Screening crystals of three elements for a chosen minimum direct gap

Which of 11 crystals of three elements has a minimum direct gap of 1.253 eV, within 0.200 eV? To answer this, the minimum direct gap was calculated one candidate at a time using PBEsol in FLEUR. The geometries were not relaxed as part of these calculations, but had been relaxed beforehand with PBE. Since the mean atomic mass is already available for every candidate, it is given in the following table.

```
candidate	mean atomic mass (u)
Cu3AgBr4 (P-43m)	77
K3ScI6 (Fm-3m)	92
Na3CuI4 (R-3m)	80
HfTiO4 (P-42_1m)	48
AlGaO3 (R3c)	29
CuAuI2 (P3m1)	129
Pb6SeS5 (C2/m)	124
LaGaO3 (R-3c)	51
Mg3CdF8 (Pm-3m)	28
YGa2N3 (Immm)	45
KNaCl2 (P-3m1)	33
```

Earlier results for crystals of three elements show that those with a higher mean atomic mass mostly have a smaller minimum direct gap, and this trend was used to guide the choice of candidates.

The search begins with LaGaO3, for which the calculation gives 3.435 eV.

The value is above the target, so the search moves to a candidate with a higher mean atomic mass. This is K3ScI6, whose mean atomic mass is 92 u, and it gives 2.322 eV.

Because the last result is too high, Pb6SeS5 was taken next, as its mean atomic mass of 124 u is higher, and the calculation gives 0.377 eV.

Over three runs, no crystal with the desired properties turned up. According to the guiding rule and the values computed along the way, the mean atomic mass of the wanted crystal ought to lie between 92 u and 124 u, but none of the remaining candidates does. The nearest value we reached was Pb6SeS5's, at 0.377 eV.